# Matching a target band gap among crystals of four elements

To find which of 10 crystals of four elements came to a band gap of 4.0 eV, within 0.2 eV, candidates were calculated singly in VASP 6.6.1 with r2SCAN0. The crystal structures had been relaxed with r2SCAN before these calculations.

Below, the already known mean atomic mass is listed for every candidate.

```
candidate   structure  mean atomic mass (u)
ZnIn2SnO6          R3                  51.0
Cu2HgSiTe4      I-42m                 108.3
CaAu2SiS4        I222                  73.8
InGaZnO4          R3m                  44.8
TaCd2SbAs4       Pmm2                 103.4
Ba2ZrTiO6      P4/mmm                  51.0
VCd2SbAs4        Pmm2                  87.2
Ga5Sb2As2P        R3m                  77.3
Al4SbAs2P       P-42m                  51.3
Cd5PbSe3S3         Cm                  91.9
```

Among crystals of four elements, a higher mean atomic mass had mostly gone with a smaller band gap in earlier results. The choice was guided by this.

1. The first candidate was VCd2SbAs4, whose band gap came out as 0.0 eV.
2. A candidate with a lower mean atomic mass was needed because the result was too low. InGaZnO4, with 44.8 u, gave 4.0 eV.

As this crystal met the target of 4.0 eV, it was taken as the result of the search.